At which strain along [010] under uniaxial stress does the density of Ta2SN (Amm2) come to 12.294 g/cm³, within 0.010 g/cm³? This is determined by calculations with PET-OMAD-S in UPET 0.3.1. Only -2.4, -1.2, 0, +1.2 and +2.4 % are available as settings for the runs.

The first run, at -2.4 %, gives 12.428 g/cm³. Status: the value is too high. It is known that stretching a crystal usually lowers its density. Setting -1.2 % lies on the side this indicates, and its result is 12.357 g/cm³. Fitting a straight line to the last two results puts the target near -0.1 %. A run at 0 %, the nearest available setting, yields 12.292 g/cm³. This is within tolerance of the target, and the search ends.

The table below lists all runs described above, in the order in which they were made.

```
strain (%)	density (g/cm³)
-2.4	12.428
-1.2	12.357
0	12.292
```